Target: a volume per atom of 28.94 Å³ for In8Sb3As2P3 (Pm), within 0.30 Å³. To get there, the share of In replaced by Al is changed and each run is calculated in VASP with PBEsol. Calculations are limited to 0, 12.5, 62.5, 87.5 and 100 %.

The first setting tried is 87.5 %, which gives 24.74 Å³. The value is below the target. To learn the direction, 62.5 % is tried next and gives 25.95 Å³. Drawing a straight line through the two latest results points to roughly 1 %. At 0 %, the nearest setting, the value is 29.42 Å³. Straight-line estimate: 9 %. The run at 12.5 %, nearest to it, yields 28.74 Å³. Close enough to 28.94 Å³. Stopped after four runs.

In the order they were carried out, the runs were as follows.

```
share replaced (%)  volume per atom (Å³)
87.5                               24.74
62.5                               25.95
0                                  29.42
12.5                               28.74
```